For Si2SnC (Pmm2), the lattice parameter a should be 3.2268 Å, within 0.0050 Å. Which pressure gives this? PBE calculations in CP2K are used to find out. The choice of setting is limited to 0, 2.5, 5 and 10 GPa.

First run: 0 GPa. Result: 3.2574 Å. At this point the value is too high. The next setting follows from a known fact: pressure usually shortens the lattice parameters. So we take 5 GPa. This gives 3.2013 Å. From the last two runs, a straight line puts the target at about 2.7 GPa. The nearest setting is 2.5 GPa. There we get 3.2282 Å. The result is close enough to 3.2268 Å. The search ends after three runs.